# Searching crystals of space group R3m that contain carbon for a chosen mean nearest-neighbour distance

Among 11 crystals of space group R3m that contain carbon, we look for one with a mean nearest-neighbour distance of 2.32 Å, to within 0.02 Å. Each candidate is calculated in turn with rev-vdW-DF2, using VASP.

The table below lists the known mean atomic mass of each candidate.

| candidate | mean atomic mass (u) |
|---|---|
| Si3Sn2C5 | 38.2 |
| SnPbCO | 88.5 |
| TaSiSnC | 84.9 |
| Si4SnPbC4 | 48.6 |
| ZrPbSeC | 97.4 |
| SiGe6C3 | 50.0 |
| Si7Ge3C4 | 33.0 |
| Tl4GeC2 | 130.6 |
| Hf2Si3Sn2C3 | 71.5 |
| Hf2Si3GeC4 | 56.2 |
| TiBeTeC | 49.1 |

In earlier results for crystals of space group R3m that contain carbon, the mean atomic mass and the mean nearest-neighbour distance mostly rise together: a higher mean atomic mass tends to come with a larger mean nearest-neighbour distance. This informs which candidate we take. The first candidate is Si7Ge3C4, and its mean nearest-neighbour distance comes out as 2.08 Å. That is too low, so we turn to a crystal with a higher mean atomic mass: Hf2Si3Sn2C3, whose mean atomic mass is 71.5 u. It gives 2.13 Å. Too low. The next candidate, ZrPbSeC, has a higher mean atomic mass of 97.4 u and gives 2.43 Å. If we draw a straight line through the last two results, the target falls at a mean atomic mass of roughly 87.9 u. The closest candidate left is SnPbCO, at 88.5 u, which yields 2.23 Å. After four runs, the search ends without a match. Going by the results so far and the rule we used to guide the search, the crystal we want should have a mean atomic mass between 88.5 u and 97.4 u. None of the untried candidates lies in that interval. The closest result was that of SnPbCO, at 2.23 Å.